## Which of the crystals that contain cadmium has the wanted maximum zone-centre phonon frequency without LO shift

Which of 12 crystals that contain cadmium has a maximum zone-centre phonon frequency without LO shift of 270.7 cm⁻¹, within 10.0 cm⁻¹? To find out, we calculate the maximum zone-centre phonon frequency without LO shift with vdW-DF-cx in SIESTA 5.4.2 for one candidate after another.

Earlier calculations give the mean nearest-neighbour distance for every candidate, as shown in the following table.

| candidate | structure | mean nearest-neighbour distance (Å) |
|---|---|---|
| CdS | wurtzite | 2.54 |
| LiMgCd | half-Heusler | 2.77 |
| CdSn2Se2S | P3m1 | 2.88 |
| Cd2HgSeS2 | P3m1 | 2.58 |
| AlCdSbSe | R3m | 2.57 |
| Cd2SeS | P-4m2 | 2.58 |
| CdSnPbH2 | P3m1 | 2.03 |
| CdHgSeS | P3m1 | 2.56 |
| ZnCdSeS | P3m1 | 2.44 |
| Cd2I3Cl | R-3m | 2.87 |
| MgZn2CdO4 | Amm2 | 2.00 |
| MgCdSeS | P3m1 | 2.54 |

Earlier results for crystals that contain cadmium show that those with a larger mean nearest-neighbour distance mostly have a lower maximum zone-centre phonon frequency without LO shift. This guides the choice of the next candidate.

The search begins with CdS, and the result is 293.5 cm⁻¹.

Since the result exceeds the target, the next choice is CdHgSeS, whose mean nearest-neighbour distance of 2.56 Å is larger. It yields 270.3 cm⁻¹.

That matches the target of 270.7 cm⁻¹, so this crystal is the one sought.